## Share of Pb replaced by Ge and the lattice parameter c of BaPb3 (R-3m)

The task is to find the share of Pb replaced by Ge at which the lattice parameter c of BaPb3 (R-3m) reaches 24.227 Å, within 0.200 Å. PBE calculations in VASP 6.6.1 provide the answer. The setup permits calculations at 0, 22.2, 66.7, 77.8 and 100 % and at no other settings.

The search begins at 0 %, which gives 26.325 Å. The search opens at the extreme end of the range, and the result there is too high. That leaves settings on one side only. We run 22.2 % next and obtain 25.785 Å. The linear estimate from the last two runs puts the target near 86 %. We run the closest setting, 77.8 %, and get 23.706 Å. The straight line through the two latest runs hits the target at about 64 %. We take 66.7 %, the nearest setting, and obtain 24.304 Å. That meets the target of 24.227 Å within the tolerance, and the search stops.